The task is to find, among 12 crystals that contain silicon, one with a density of 6.386 g/cm³ ± 0.200 g/cm³. Candidates are calculated one by one with PET-OMat-S in UPET. The mean atomic mass of each candidate is already known:

```json
[
  {"candidate": "Au3Si (Fm-3m)", "mean atomic mass (u)": 154.75},
  {"candidate": "Si5Ge4Pb3C4 (Pm)", "mean atomic mass (u)": 68.79},
  {"candidate": "Ni2PtRuSi2Ge2 (P1)", "mean atomic mass (u)": 76.87},
  {"candidate": "Si5Ge5C2 (P3m1)", "mean atomic mass (u)": 43.97},
  {"candidate": "Pd2PtRuSi8 (Pmm2)", "mean atomic mass (u)": 61.14},
  {"candidate": "SrZn2Si2 (P-3m1)", "mean atomic mass (u)": 54.91},
  {"candidate": "V2Co3PtSi2 (Pm)", "mean atomic mass (u)": 66.24},
  {"candidate": "Zr2HfNbSi4 (Pmm2)", "mean atomic mass (u)": 70.77},
  {"candidate": "Li2MnSiO4 (I-42m)", "mean atomic mass (u)": 20.11},
  {"candidate": "CoNi2Pt4IrSi8 (Cm)", "mean atomic mass (u)": 85.85},
  {"candidate": "Hf2SiN4 (Cc)", "mean atomic mass (u)": 63.01},
  {"candidate": "GdRu2Si2 (I4/mmm)", "mean atomic mass (u)": 83.11}
]
```

For crystals that contain silicon, earlier results link mean atomic mass and density. A higher mean atomic mass usually comes with a higher density. The next candidate is chosen on this basis. The search starts with Hf2SiN4. The result is 8.840 g/cm³. That is too high. The next candidate has a lower mean atomic mass. It is Si5Ge5C2, at 43.97 u, and it gives 3.977 g/cm³. A straight line through the last two results reaches the target at a mean atomic mass near 53.40 u. The closest candidate still left is SrZn2Si2 (54.91 u), which gives 4.102 g/cm³. The value is too low. So the next pick is Pd2PtRuSi8, whose mean atomic mass is higher, at 61.14 u. It gives 6.384 g/cm³. This is the crystal that was sought. The search ends.